The target is a mean nearest-neighbour distance of 2.670 Å for MnCdS2 (C2/m), within 0.002 Å. The setting to vary is the biaxial strain in the (001) plane. Each run uses PBE in VASP 6.6.1. The choice of setting is limited to 0, +1, +2 and +3 %.

The calculation at 0 % comes first. It gives 2.638 Å. The result is too low. Recall that stretching a crystal usually moves its atoms apart. We therefore try +2 % and get 2.659 Å. From the last two runs, a straight line puts the target at about +3.0 %. The nearest setting is +3 %. There we get 2.669 Å. That is close enough. The search took three runs.

The table below lists all runs in the order in which they were made.

```
strain (%),mean nearest-neighbour distance (Å)
0,2.638
2,2.659
3,2.669
```